Searching films that contain silver for a chosen minimum direct gap

We have 12 films that contain silver and want one with a minimum direct gap of 3.4 eV, give or take 0.1 eV. Each candidate gets its own HSE06 calculation in the unnamed code.

Earlier calculations already give the mean nearest-neighbour distance of each candidate, listed below.

<table>
<tr><th>candidate</th><th>crystal structure</th><th>film</th><th>mean nearest-neighbour distance (Å)</th></tr>
<tr><td>Ag3AsS4(100)</td><td>Pmn2_1</td><td>3.9 Å</td><td>2.248</td></tr>
<tr><td>Ag2SO3(001)</td><td>P2_1/c</td><td>14.1 Å</td><td>1.774</td></tr>
<tr><td>CdAg2SiS4(100)</td><td>I-42m</td><td>13.8 Å</td><td>2.256</td></tr>
<tr><td>AlAgHg2S4(100)</td><td>I-42m</td><td>8.6 Å</td><td>2.318</td></tr>
<tr><td>Ag2SeO4(001)</td><td>Fddd</td><td>9.4 Å</td><td>1.855</td></tr>
<tr><td>Mg2AlAgS4(100)</td><td>I-42m</td><td>14.2 Å</td><td>2.312</td></tr>
<tr><td>SrAgBiSe3(010)</td><td>P2_1/m</td><td>4.2 Å</td><td>2.700</td></tr>
<tr><td>InAg2BS4(100)</td><td>I-4</td><td>13.9 Å</td><td>2.134</td></tr>
<tr><td>AlAgO2(10-10)</td><td>P6_3/mmc</td><td>12.5 Å</td><td>1.940</td></tr>
<tr><td>AgSbS(100)</td><td>Pnma</td><td>18.5 Å</td><td>2.456</td></tr>
<tr><td>BaAgSeF(100)</td><td>P4/nmm</td><td>8.6 Å</td><td>2.590</td></tr>
<tr><td>Ag2SnSeS2(100)</td><td>Cmc2_1</td><td>18.3 Å</td><td>2.443</td></tr>
</table>

Earlier data on films that contain silver suggest that the mean nearest-neighbour distance and the minimum direct gap move apart: a larger mean nearest-neighbour distance mostly comes with a smaller minimum direct gap. The choice of candidates follows this. First up is Ag2SO3(001), yielding 4.1 eV. Too high. We turn to AlAgO2(10-10), whose mean nearest-neighbour distance is larger at 1.940 Å, and obtain 3.4 eV. This is the crystal the search is after, found after two runs.